Target: a mean nearest-neighbour distance of 2.509 Å for In4Sb2PN (R3m), within 0.002 Å. The biaxial strain in the (0001) plane is varied. Runs use r2SCAN in VASP 6.6.1. Runs are available only at -3, -1.5, 0, +1.5 and +3 %.

Starting at −3 % gives 2.492 Å.

Current value: too low. It is known that stretching a crystal usually moves its atoms apart. That points to 0 %, which gives 2.509 Å. That is close enough to 2.509 Å. Search done after two runs.